A worked example: the minimum direct gap of Zn2SiSnO6 (R3) as a function of the biaxial strain in the (0001) plane

Here we want to know what biaxial strain in the (0001) plane brings the minimum direct gap of Zn2SiSnO6 (R3) to 1.99 eV, within a tolerance of 0.02 eV. Each step is a calculation with optB88-vdW using SIESTA. The structures used here were relaxed beforehand with a different method, PBE. You cannot pick any value you like here. Runs are possible at 0, +1, +2 and +3 %, and at no other settings.

To begin, a run at 0 % yields 2.31 eV. At this point the search has one direction open: the first run used an end setting and its value was too high. So +2 % is next, and it gives 2.00 eV. Since this lies within the tolerance, no further runs are needed.